## Searching crystals of space group Cc for a wanted mean nearest-neighbour distance

Question: which of 11 crystals of space group Cc reaches a mean nearest-neighbour distance of 1.6256 Å, to within 0.0300 Å? Candidates are run one after another with PET-OMat-S in UPET 0.3.1.

We already have the mean atomic mass for all candidates, as shown here:

| candidate | mean atomic mass (u) |
|---|---|
| SiO2 | 20.03 |
| Ni2BC | 35.05 |
| AlIn2P3 | 58.26 |
| Al2GaP3 | 36.10 |
| Cu2SnS3 | 57.00 |
| AlAgSeS | 61.47 |
| AlGa2N3 | 34.74 |
| AlGa2P3 | 43.23 |
| AlGa2As3 | 65.20 |
| SiGeSnS6 | 45.75 |
| CdAgAsS3 | 65.23 |

The choice is guided by earlier results for crystals of space group Cc, where the mean nearest-neighbour distance is mostly larger when the mean atomic mass is higher.

First up is CdAgAsS3. Its mean nearest-neighbour distance comes out at 2.3801 Å. Too high. We move to a lower mean atomic mass and try AlGa2N3 (34.74 u), which gives 1.9231 Å. Since that is too high, we pick SiO2, whose mean atomic mass is lower at 20.03 u. Its result is 1.6215 Å. That fits, so the search stops with this crystal.